At which biaxial strain in the (0001) plane does the mean nearest-neighbour distance of SnS2 (CdI2 type) come to 2.6228 Å, within 0.0010 Å? We answer this with vdW-DF-cx calculations in SIESTA 5.4.2. We can run the calculation at -1, -0.5, 0, +0.5 and +1 %, and at no other setting.

We start at -0.5 %. The result is 2.6071 Å. The value so far is too low. We know that stretching a crystal usually moves its atoms apart. The next setting is therefore 0 %. It gives 2.6122 Å. A straight line through the last two runs reaches the target at about +1.04 %. The nearest available setting is +1 %. It gives 2.6227 Å. That lies within the tolerance. The search took three runs.